The task is to find the pressure at which GaN (Pm-3n) has a shortest interatomic distance of 1.979 Å, within 0.002 Å. Each trial is a PBE calculation in the unnamed plane-wave code. The calculations can be carried out only at the following settings: -2, -1, 0, 0.3, 0.7, 3, 5 and 10 GPa.

A first calculation at 0 GPa yields 1.970 Å.

Our value is too low at this stage. Since pressure usually brings the atoms closer together, the next setting to try is -1 GPa, and it gives 1.975 Å.

From a linear estimate, about -1.80 GPa should hit the target. The closest available setting is -2 GPa, and its result is 1.980 Å.

This meets the target of 1.979 Å within the tolerance, and the search ends after three runs.